The question was which of 15 crystals that contain titanium would reach a density of states near the Fermi level of 0.94 states/eV per atom, to within 0.02 states/eV per atom. To answer it, the density of states near the Fermi level was calculated for one candidate after another with PBE, using Quantum ESPRESSO. Earlier calculations had given the volume per atom for each candidate, as shown in the following table.

\begin{tabular}{lrr}
\hline
candidate & structure & volume per atom (Å³) \\
\hline
Ti5W3 & Im-3m & 16.225 \\
Hf2TiMoSi4 & Pmmm & 16.041 \\
Ti3MoSi3Ge & Pm & 15.034 \\
TiMo3 & P4/mmm & 15.739 \\
TiAl2 & P-3m1 & 16.727 \\
TiNbB2 & Pmn2\_1 & 11.092 \\
TiPdGe & P4/nmm & 16.233 \\
TiIr3Si3Ge & Pm & 15.268 \\
YTiO3 & P6\_3/mmc & 12.931 \\
Ti2AlGa & P4/mmm & 15.971 \\
TiCu2Ag & F-43m & 14.566 \\
TiTaPtRu & Pmmm & 15.749 \\
Ti4CN3 & Cmmm & 9.718 \\
Ti4MoCN4 & R3m & 9.776 \\
TiAlP2 & P-4m2 & 21.543 \\
\hline
\end{tabular}

Earlier results showed a trend for crystals that contain titanium: those with a larger volume per atom mostly had a higher density of states near the Fermi level. This guided which candidate was tried.

The search began with Hf2TiMoSi4. Its density of states near the Fermi level came out as 0.61 states/eV per atom.

Because the result was too low, the search turned to a larger volume per atom. TiAl2, with a volume per atom of 16.727 Å³, gave 0.95 states/eV per atom.

The result was within the tolerance, so this crystal was the one looked for.